The aim is to find the share of In replaced by Ga at which the maximum zone-centre vibration frequency of KIn3 (Fm-3m) equals 185 cm⁻¹ to within 2 cm⁻¹. Calculations were performed with PBEsol in SIESTA. Calculations are available only at 0, 33.3, 66.7 and 100 %.

Starting at 0 %, the calculation gives 160 cm⁻¹.

An end setting was used first and its value is too low. Only one side is left to search, and 33.3 % comes next, with 167 cm⁻¹.

The target has not yet been reached in this direction. A run further on, at 100 %, gives 191 cm⁻¹.

With the target between the values at 33.3 % and 100 %, the next setting is 66.7 %. The result is 185 cm⁻¹.

This meets the target within the tolerance, so the search terminates.